This search looks for the biaxial strain in the (110) plane that gives Cd2SO (P4/mmm) a strain normal to the plane of 0.6 %, within 0.1 %. Each run is a calculation with PBEsol in the unnamed plane-wave code. Runs were possible at a fixed set of values, namely -1, -0.5, +0.5 and +1 %.

The first run, at -0.5 %, gives 0.4 %.

So far the value is too low. Physics tells us that a crystal that is stretched in a plane usually gets thinner across it. That points the search toward -1 %. The run there gives 0.9 %.

Here the search comes up empty. The target of 0.6 % falls between the results of the neighbouring settings -1 % and -0.5 %. Neither one is close enough. -0.5 % comes nearest, with 0.4 %. Interpolating in a straight line suggests the target would be reached at about -0.70 %.